Screening crystals of space group P-3m1 for a specified elastic constant C33

Sought: one of 10 crystals of space group P-3m1 with an elastic constant C33 of 242 GPa, within 10 GPa. Candidates are calculated one at a time with SevenNet-l3i5 in SevenNet.

For each candidate, the mean nearest-neighbour distance from earlier calculations is:

| candidate | mean nearest-neighbour distance (Å) |
|---|---|
| CuPd5Sn6 | 2.73 |
| TaW2N3 | 2.15 |
| GdInO3 | 2.26 |
| Ba2SrNb3O9 | 2.23 |
| Hf4Al2CN | 2.43 |
| LuScAl2O6 | 1.93 |
| Mg2ZrHfSi2 | 2.74 |
| ZrHf2C2N | 2.29 |
| Zr3HfTi2N6 | 2.22 |
| HfCrSb2 | 2.77 |

Earlier results for crystals of space group P-3m1 show that a larger mean nearest-neighbour distance mostly goes with a lower elastic constant C33. This guides the choice of candidates. First candidate: GdInO3. Its elastic constant C33 comes out as 143 GPa. The value lies below the target, so TaW2N3 is chosen for its smaller mean nearest-neighbour distance, 2.15 Å. It yields 653 GPa. Drawing a straight line through the two most recent results points to a mean nearest-neighbour distance of roughly 2.24 Å. Among the candidates left, Ba2SrNb3O9 lies closest, at 2.23 Å, and its calculation returned 244 GPa. That is close enough to the target, and this crystal is the one looked for.